Screening films with (010) faces for a given surface energy

The goal is a crystal with a surface energy of 2.37 J/m². A deviation of up to 0.09 J/m² is accepted. There are 12 films with (010) faces to choose from. We calculate them one by one with PET-OMat-S+D3(BJ) in UPET 0.3.1.

Earlier calculations provide the mean nearest-neighbour distance for each candidate, as listed in the table.

```
candidate       crystal structure    film  mean nearest-neighbour distance (Å)
ScAlIn2N4(010)                 Cm   8.6 Å                                 1.98
MgZnO2(010)                    Cm   8.1 Å                                 1.94
B5P3N2(010)                  Imm2   7.4 Å                                 1.68
Si2N2O(010)                Cmc2_1   8.3 Å                                 1.65
Mg4TeSe3(010)                  Cm   6.5 Å                                 2.55
CeRhAs(010)                  Pnma   6.5 Å                                 2.52
HfPdSi(010)                  Pnma   5.8 Å                                 2.53
Si2GeN4(010)               P2_1/m   7.5 Å                                 1.71
BiSbSe3(010)                   Cc  11.2 Å                                 2.70
Li2ScBiS4(010)               C2/m   9.5 Å                                 2.48
SnSiO4(010)                P2_1/c   6.8 Å                                 1.79
GaIn4AsP4(010)                 Cm   8.2 Å                                 2.48
```

Earlier work on films with (010) faces shows a trend. A larger mean nearest-neighbour distance mostly comes with a lower surface energy. The next candidate is chosen with this in mind.

The first candidate is CeRhAs(010). Its surface energy comes out at 1.61 J/m².

Too low. The next candidate should have a smaller mean nearest-neighbour distance. ScAlIn2N4(010), at 1.98 Å, gives 1.70 J/m².

Since the result is too low, Si2N2O(010) comes next. Its mean nearest-neighbour distance of 1.65 Å is smaller. The calculation gives 2.33 J/m².

This meets the target of 2.37 J/m², so the search ends here.